Among 15 crystals that contain lead, one is sought whose band gap lies within 0.1 eV of 3.0 eV. Each candidate is calculated in turn with PBE in GPAW. The structures used here come from an earlier relaxation carried out with PBEsol. The mean atomic mass of each candidate is already known and is listed below.

| candidate | mean atomic mass (u) |
|---|---|
| Ca2ZrPbO6 (Fm-3m) | 47.5 |
| Ti2SnPbS6 (P4/mmm) | 61.4 |
| HgPb5Te5S (Cm) | 158.9 |
| HfGe3Pb5C3 (P3m1) | 122.4 |
| Zr2SnPb3O9 (Pm) | 71.1 |
| Si3Pb3P8 (P-6) | 68.1 |
| ZrTiPb2O6 (I4mm) | 64.9 |
| SnPbB2O6 (R-3) | 44.4 |
| ZrSnPb2O6 (I4mm) | 72.0 |
| MgPb2S3 (Pmn2_1) | 89.1 |
| PbAs2O6 (P-31m) | 50.3 |
| BaTi2PbO6 (I4mm) | 53.6 |
| CdPbS2O6 (Pm) | 48.0 |
| Ti2SnPbO6 (Fm-3m) | 51.8 |
| TaRuPb2O6 (P4/mmm) | 79.2 |

For crystals that contain lead, previous results show that the band gap is mostly smaller where the mean atomic mass is higher. The next candidate is chosen with this in mind. The search starts with SnPbB2O6, which gives 3.3 eV. Above target. Next: Ti2SnPbO6, higher mean atomic mass (51.8 u). Result: 1.3 eV. Joining the two latest results by a straight line places the target near a mean atomic mass of 45.5 u. Ca2ZrPbO6, with 47.5 u, is the nearest remaining candidate and yields 3.0 eV. This is the crystal that was sought, and the search ends.